Among 8 crystals of three elements, which one has a volume per atom of 11.709 Å³, within 0.400 Å³? Calculations with PBEsol in Quantum ESPRESSO check one candidate at a time. Known values of the mean atomic mass for all candidates:

| candidate | mean atomic mass (u) |
|---|---|
| GaIn5N6 (Cm) | 61 |
| SrBe2N2 (I4/mcm) | 27 |
| Zr5Se3S (Cm) | 81 |
| CaLiH3 (cubic perovskite) | 10 |
| LaAl3Ag2 (P6/mmm) | 73 |
| Sc5BN6 (P3m1) | 27 |
| TaAl2Ni (I-4m2) | 73 |
| Cs3KF4 (Pm-3m) | 64 |

We choose by mean atomic mass. For crystals of three elements, a higher mean atomic mass has mostly gone with a larger volume per atom.

The first candidate is TaAl2Ni. Its volume per atom comes out as 14.358 Å³. Above the target. The next candidate, GaIn5N6, has a lower mean atomic mass of 61 u. It gives 14.678 Å³. This is further from the target, not closer. So the mean atomic mass is not the only factor. We go on with the search after GaIn5N6. Since the value is too high, the search moves to a lower mean atomic mass. For SrBe2N2, with 27 u, 11.635 Å³ is obtained. So this is the crystal we wanted. It meets 11.709 Å³.